# How to screen crystals that contain oxygen for a target elastic constant C11

Using SevenNet-l3i5 in SevenNet, we will calculate the elastic constant C11 of 15 crystals that contain oxygen one by one until we find one at 99 GPa, allowing a deviation of 9 GPa.

Since the formation energy of each candidate was calculated earlier, we can list it right away:

| candidate | structure | formation energy (eV/atom) |
|---|---|---|
| SnS2O6 | Pa-3 | -1.2322 |
| MgZnGeSnO6 | R3 | -1.8143 |
| Ba2SrO3 | P-3m1 | -2.5599 |
| LaLuAl2O6 | Fm-3m | -3.2066 |
| Ga2CdSiO6 | P-6m2 | -1.4833 |
| LaScO3 | R32 | -3.3920 |
| KLaTi2O6 | Fm-3m | -3.0027 |
| MgHgGeSnO6 | R3 | -1.5446 |
| Mg2Pt3O8 | R-3m | -1.1619 |
| La3ScO6 | R3 | -3.4104 |
| ScGaO3 | R32 | -2.6332 |
| Ca2ZnCdO4 | P4/mmm | -2.0098 |
| La3ZrO | Pm-3m | -1.0006 |
| ErTaO4 | I-4m2 | -3.2273 |
| CaZnCdO3 | P3m1 | -1.6980 |

Among crystals that contain oxygen, those with a higher formation energy have mostly shown a lower elastic constant C11 in earlier results. That rule guides the choice here.

We begin with CaZnCdO3. Its calculated elastic constant C11 is 122 GPa. Because the result is too high, we choose Ga2CdSiO6, whose formation energy of -1.4833 eV/atom is higher. Its result is 108 GPa. Here we have found the crystal we wanted, after two runs.